**Screening crystals that contain zirconium for a target minimum direct gap**

Which of 12 crystals that contain zirconium has a minimum direct gap of 4.23 eV, within 0.10 eV? We calculated the minimum direct gap with PBE in GPAW, one candidate at a time.

As a starting point, the table below lists the formation energy of each candidate as obtained in earlier calculations.

```
candidate            structure  formation energy (eV/atom)
Zr3Hf3Si2O16                C2                       -3.22
Sr2ZrSnO6                 Pmna                       -2.76
BaZrSnPbO6               F-43m                       -2.34
PbZrO3        cubic perovskite                       -2.44
Zr4BiSb3O14               R-3m                       -2.28
KZrCuS3                   Cmcm                       -1.30
ZrHfSn2O8                  I-4                       -2.47
Zr3Sn3N8                  R-3m                       -0.56
ZrTi5N4O6                   Cm                       -2.35
SrZr2PbO6                 Pmm2                       -2.88
ZrSiO4                    Fmmm                       -2.92
Zr2Pb2Se5S                Amm2                       -0.91
```

Among crystals that contain zirconium, a higher formation energy has mostly been found together with a smaller minimum direct gap in earlier results, and the selection of candidates was guided accordingly.

The search started with BaZrSnPbO6, whose minimum direct gap comes out as 3.11 eV. As the result falls short of the target, we turned to a crystal with a lower formation energy, namely Zr3Hf3Si2O16 (-3.22 eV/atom), which yields 4.15 eV. As this value matches the target within the tolerance, the search ends with this crystal, after two runs in total.